Target: a band gap of 1.2 eV, within 0.1 eV, among 16 crystals that contain cadmium. Candidates are calculated one at a time with HSE06@PBE in GPAW 26.7.0. Structures: relaxed with r2SCAN prior to these calculations. Candidates and their known mean atomic mass:

```
candidate      structure  mean atomic mass (u)
ZnCdSnO3            Pmm2                 57.42
CdWPb2O6            Imm2                 80.66
Zn2CdSnTe2Se2       Cmm2                 96.88
Cd5SnSeS5             Cm                 76.67
Mg3Zn2CdS6            Pm                 42.37
Cs2CdPbCl6        P4/mmm                 79.81
KCdHCO3            P-6m2                 30.36
MgZnCd2Se4          Imm2                 78.80
ZnCdSnO4            Pmma                 51.50
Cs2CdCl4          I4/mmm                 74.29
ZnCd3Se4          Pmc2_1                 89.81
Zn2CdO3             P3m1                 48.53
K2CdCl4           I4/mmm                 47.49
Cd2TeSe              R3m                107.85
MgIn4CdS8          F-43m                 60.89
Cd6Te4SeS           C222                107.99
```

Earlier results for crystals that contain cadmium show that those with a higher mean atomic mass mostly have a smaller band gap. This guides the choice of candidates.

1. The first candidate is CdWPb2O6, with a band gap of 4.5 eV.
2. Above target. Cd6Te4SeS, whose mean atomic mass is higher at 107.99 u, gives 1.2 eV.

This crystal is the one sought. Search complete.